To find the share of Se replaced by Te at which the mean nearest-neighbour distance of ZrSnSe3S (single layer) comes to 2.587 Å, give or take 0.006 Å, I did a series of LDA runs in VASP. Runs are possible at 0, 33.3, 66.7 and 100 % and at no other settings.

The first run, at 100 %, gives 2.701 Å.

Since the starting setting was already an extreme one and the result was too high, I could only move in one direction. The next run, with 66.7 %, gives 2.661 Å.

The linear estimate from the last two points is about 5 %. I ran the closest available setting, 0 %, and got 2.587 Å.

This lies within the tolerance, which ends the search after three runs.